This report tracks a search for the strain along [0001] under uniaxial stress that brings the band gap of AlIn4P5 (R3m) to 0.95 eV within 0.01 eV, using PBEsol in VASP. Runs are possible only at -2, -1, 0, +1 and +2 %.

At 0 %, the first run gives 0.89 eV.

Too low. One point gives no direction, so the second run is at +2 %, giving 0.74 eV.

A straight line through the last two runs reaches the target at about -0.8 %. The nearest available setting, -1 %, gives 0.95 eV.

The result meets the target of 0.95 eV within tolerance, and the search is complete.

Summary of all runs so far, in the order they were made:

| strain (%) | band gap (eV) |
|---|---|
| 0 | 0.89 |
| 2 | 0.74 |
| -1 | 0.95 |